At which strain along [001] under uniaxial stress does the Fermi velocity of AgTe2Se (I4/mmm) reach 7.151 ×10⁵ m/s, within 0.010 ×10⁵ m/s? This is answered with WC calculations in SIESTA 5.4.2. Runs are available only at -4.5, -3, -1.5 and 0 %.

First run, at 0 %: 7.481 ×10⁵ m/s. Run one sat at the edge of the available settings and came out too high. With one side left to search, -1.5 % is next. Result: 7.301 ×10⁵ m/s. A straight line through the last two runs reaches the target at about -2.8 %. The nearest available setting, -3 %, gives 7.185 ×10⁵ m/s. Not far enough yet. Continuing in the same direction to -4.5 %: 7.154 ×10⁵ m/s. This meets the target of 7.151 ×10⁵ m/s within tolerance, so no further runs are needed.